The electronic permittivity of KLaTi2O6 (Amm2) as a function of strain along [001] under uniaxial stress

For KLaTi2O6 (Amm2), the strain along [001] under uniaxial stress is sought at which the electronic permittivity equals 5.88 to within 0.02. The calculations employ PBE and were run in VASP. The runs are restricted to -2, -1, 0, +1 and +2 %, and no other settings are available.

The initial run was made at -1 % and produced 6.21. The value exceeds the target, but from one run it cannot be told which way to go. A second calculation at +1 % was carried out for this reason and yielded 5.99. A straight line through the last two runs reaches the target at about +2.0 %. The nearest available setting is +2 %, which gave 5.88. The search is therefore complete: +2 % gives 5.88, which meets the target.